### The mean nearest-neighbour distance of Nb2Pd3Se8 (Pbam) as a function of pressure

The study seeks the pressure at which Nb2Pd3Se8 (Pbam) has a mean nearest-neighbour distance of 2.462 Å, within 0.001 Å. We run PBEsol in Quantum ESPRESSO to find it. Runs are available at 0, 1.5, 3 and 6 GPa and at no other setting.

We start at 0 GPa and obtain 2.467 Å. With the value too high, the study turns to the side that the physics favours, because pressure usually brings the atoms closer together. It runs 3 GPa and obtains 2.458 Å. A straight line through the two latest points meets the target near 1.7 GPa. At 1.5 GPa, the closest available setting, we obtain 2.463 Å. That meets the target of 2.462 Å within the tolerance, and the search stops after three runs.